Share of P replaced by N needed for a given formation energy of In4AsP3 (P-43m)

For In4AsP3 (P-43m), the share of P replaced by N is adjusted until the formation energy comes to −0.07 eV/atom, within 0.02 eV/atom. The formation energy is calculated with PET-MAD-S 1.6 in UPET 0.3.1. Runs are available only at 0, 33.3, 66.7 and 100 %.

The search starts at 0 %. The result is −0.37 eV/atom. The starting setting was the most extreme one available. Its value fell short of the target. Settings on the far side do not exist, so the search moved the other way. With 66.7 %, the value is −0.08 eV/atom. The target of −0.07 eV/atom is reached within the tolerance. The search ends here after two runs.